# Search among crystals of space group Cmc2_1 that contain tin for a target formation energy

The search covers 12 crystals of space group Cmc2_1 that contain tin, with a target formation energy of 0.18 eV/atom and a tolerance of 0.03 eV/atom. Calculations are made with PBE in VASP, one candidate at a time. From previous calculations, the volume per atom is available for each candidate. These values are given below.

| candidate | volume per atom (Å³) |
|---|---|
| GeSn3C2 | 20.2 |
| Ho2GaCo3Sn4 | 19.0 |
| Tm2Mn3Sn5 | 21.7 |
| Li4SnS3O | 17.6 |
| GeSnTe4 | 33.2 |
| Tb2GaFe3Sn4 | 20.2 |
| CoPd3Sn2Bi2 | 20.1 |
| CuAu2Sn3 | 22.3 |
| Dy2FeRh2Sn5 | 21.2 |
| Y2CoRh2Sn5 | 20.9 |
| Er2V3Sn5 | 22.5 |
| Si5Sn | 24.1 |

Earlier results for crystals of space group Cmc2_1 that contain tin show that those with a larger volume per atom mostly have a higher formation energy. This is used to guide the choice of candidates. For CoPd3Sn2Bi2, the first candidate, the formation energy comes out as −0.20 eV/atom. This is too low, so a crystal with a larger volume per atom is taken next: Si5Sn, with 24.1 Å³. It gives 0.19 eV/atom. This matches 0.18 eV/atom within the tolerance, so the search is concluded with this crystal.